Biaxial strain in the (001) plane as a handle on the volume per atom of BaSrRuO4 (I4mm)

We look for the biaxial strain in the (001) plane at which BaSrRuO4 (I4mm) has a volume per atom of 14.400 Å³, within 0.060 Å³, using PBE in SIESTA. Only the settings -4.5, -3, -1.5 and 0 % are available for runs.

Starting at 0 %, we get 14.820 Å³. The value so far is too high. Since stretching a crystal usually gives it more volume, the next run uses -1.5 %, which gives 14.535 Å³.

The last step went the right way but not far enough, so we go further, to -3 %. It gives 14.248 Å³. The target of 14.400 Å³ lies between the results for -3 % and -1.5 %, which are neighbours among the available settings. Neither is within the tolerance, so the search ends without a match. -1.5 % comes closest, at 14.535 Å³, and linear interpolation puts the target near -2.2 %.